Out of 13 crystals that contain zirconium, we want the one with an effective electron mass of 1.179 mₑ, within 0.030 mₑ. Candidates are calculated in turn with PBE+D3(BJ), using VASP 6.6.1.

Earlier calculations give the minimum direct gap of each candidate. The table below lists them.

| candidate | structure | minimum direct gap (eV) |
|---|---|---|
| ZrSnSe2S2 | P-3m1 | 0.8 |
| ZrSn3SeS7 | P3m1 | 1.1 |
| ZrHf2SeS5 | P3m1 | 1.0 |
| ZrHf3S8 | P-3m1 | 0.9 |
| ZrPtS4 | P2/c | 0.9 |
| ZrSn2SeS5 | P3m1 | 1.1 |
| BaZrI2O2 | P4mm | 1.8 |
| SrZrI2O2 | P4mm | 2.1 |
| ZrSn2Se2S4 | P3m1 | 1.1 |
| Zr2Hf2SnS10 | P-3m1 | 1.5 |
| ZrHfO4 | C2/m | 4.3 |
| Zr3SeS5 | P3m1 | 1.0 |
| ZrSn2Se5S | P3m1 | 0.8 |

We can use what is known for crystals that contain zirconium. In earlier results, those with a larger minimum direct gap mostly had a larger effective electron mass, so that is how we pick. For Zr2Hf2SnS10, the first candidate, the effective electron mass is 0.600 mₑ. That is too low, so the next pick has a larger minimum direct gap: ZrHfO4, at 4.3 eV. It gives 1.165 mₑ. That is close enough to 1.179 mₑ. This crystal is the answer, and the search took two runs.